Goal: among 11 crystals of four elements, find one whose bulk modulus is 114.37 GPa within 7.00 GPa. Method: PBEsol calculations in VASP 6.6.1, one candidate after another. The following table gives the volume per atom of the candidates, taken from earlier calculations.

| candidate | structure | volume per atom (Å³) |
|---|---|---|
| AlSiCN | P3m1 | 10.427 |
| AlGaTeS2 | P4_3 | 25.036 |
| YGaIn2N4 | Pm | 14.872 |
| Nb2WCN2 | P-6m2 | 10.624 |
| MgHg2SeS2 | P3m1 | 25.645 |
| SnPbTeSe | R3m | 29.717 |
| ZnCd5Se3S3 | P3m1 | 25.486 |
| Al6Sb3As2P | P31m | 25.522 |
| CsRbZrI6 | F-43m | 42.130 |
| AlCuSeS | Pmm2 | 19.602 |
| TaCu3SeS3 | R3m | 20.517 |

Among crystals of four elements, a larger volume per atom mostly goes with a lower bulk modulus, as earlier results show. We use this to choose among the candidates.

Candidate 1 is TaCu3SeS3, with a calculated bulk modulus of 43.81 GPa.

This is too low, so the next candidate should have a smaller volume per atom. We take YGaIn2N4, whose volume per atom is 14.872 Å³. It gives 136.21 GPa.

Linear estimate: a volume per atom of about 16.206 Å³. Nearest candidate left: AlCuSeS, with 19.602 Å³. Result: 82.15 GPa.

The search ends here without a match. From the results so far and the rule that guided the search, the wanted crystal should have a volume per atom between 14.872 Å³ and 19.602 Å³. None of the untried candidates falls in that range. The closest result was that of YGaIn2N4, at 136.21 GPa.